Which of the rhenium-doped crystals that contain oxygen has the wanted gap between filled and empty levels

We search 13 rhenium-doped crystals that contain oxygen for one with a gap between filled and empty levels of 2.19 eV, within 0.05 eV. Each candidate is calculated separately with r2SCAN in the unnamed plane-wave code. Earlier calculations give the distance to the site's neighbours of each candidate. They are listed below.

| candidate | crystal structure | defect | mean distance to neighbours (Å) |
|---|---|---|---|
| LiNbO3 | R3c | Re-doped, cell of 40 atoms | 1.96 |
| MgMn2O8 | – | Re-doped, sheet, cell of 33 atoms | 1.72 |
| InGaZnO4 | R3m | Re-doped, cell of 28 atoms | 2.05 |
| ZrO2 | P4_2/nmc | Re-doped, cell of 48 atoms | 1.98 |
| Bi2SeO2 | I4/mmm | Re-doped, cell of 45 atoms | 1.93 |
| SrTiO3 | I4/mcm | Re-doped, cell of 40 atoms | 1.98 |
| TaInO4 | P2/c | Re-doped, cell of 24 atoms | 1.97 |
| HfO2 | P4_2/nmc | Re-doped, cell of 48 atoms | 1.99 |
| SiO2 | P3_221 | Re-doped, cell of 27 atoms | 1.88 |
| ScTaO4 | P2/c | Re-doped, cell of 24 atoms | 1.98 |
| TaNO | C2/m | Re-doped, cell of 36 atoms | 2.02 |
| PbTiO3 | P4mm | Re-doped, cell of 40 atoms | 2.45 |
| MgO | rock salt | Re-doped, cell of 54 atoms | 2.18 |

We use a trend from earlier results for rhenium-doped crystals that contain oxygen: where the distance to the site's neighbours is larger, the gap between filled and empty levels is mostly smaller.

The first candidate is Re-doped SrTiO3. Its gap between filled and empty levels comes out as 0.43 eV. Too low. Next is Re-doped MgMn2O8, whose distance to the site's neighbours is smaller, at 1.72 Å. The result is 2.21 eV. That is the crystal we were after. The search ends.